Among 13 crystals of space group P2_1/m, I want one whose formation energy is -0.7212 eV/atom, within 0.0400 eV/atom. I run rev-vdW-DF2 in CP2K, one candidate after another. I start from the volumes per atom calculated earlier for each candidate.

```
candidate  volume per atom (Å³)
ReMoTe4                   26.47
TiSnTeSe3                 26.36
Mo2SeS3                   18.92
PtSnSe2S2                 22.91
TiMoTeSe3                 22.73
ReMoS4                    18.03
WMoSe3S                   20.24
ZrTiTeSe3                 25.04
ReMoSe4                   21.13
GeSnSeS                   25.21
HfS3                      20.10
HfTiTeSe3                 24.96
NbBiTe4                   31.36
```

For crystals of space group P2_1/m, I know from earlier results that the formation energy is mostly higher when the volume per atom is larger. I pick candidates accordingly.

I begin with Mo2SeS3 and get a formation energy of -0.9395 eV/atom. Too low a result was obtained, and the next candidate, ReMoSe4, was picked for its larger volume per atom of 21.13 Å³. Its result is -0.4018 eV/atom. The last two results, joined by a straight line, point to a volume per atom of about 19.82 Å³. I pick HfS3, at 20.10 Å³, and get -1.4581 eV/atom. A straight line through the last two results puts the target at a volume per atom of about 20.82 Å³. Of those left, WMoSe3S comes nearest, at 20.24 Å³. It gives -0.7111 eV/atom. This is the crystal I was looking for.